For V (Pm-3m), the volume per atom is varied until the calculated pressure equals -10.7 GPa within 1.0 GPa. All runs use RPBE in VASP. Calculations are available only at the settings 13.265, 13.868, 15.074, 15.677, 16.28 and 16.883 Å³.

The initial run is made at 13.265 Å³ and gives 21.6 GPa. The value so far is too high. Since a smaller volume means a higher pressure, the next run used 15.677 Å³, which gave -3.9 GPa. A straight line through the last two runs reaches the target at about 16.32 Å³. The nearest available setting is 16.28 Å³, which gives -7.7 GPa. From the last two runs, a linear estimate puts the target at roughly 16.76 Å³. At 16.883 Å³, the nearest setting available, the result is -10.9 GPa. That result is within the tolerance, and the search is complete after four runs.

The complete sequence of runs is shown in the table that follows, from first to last.

| volume per atom (Å³) | pressure (GPa) |
|---|---|
| 13.265 | 21.6 |
| 15.677 | -3.9 |
| 16.28 | -7.7 |
| 16.883 | -10.9 |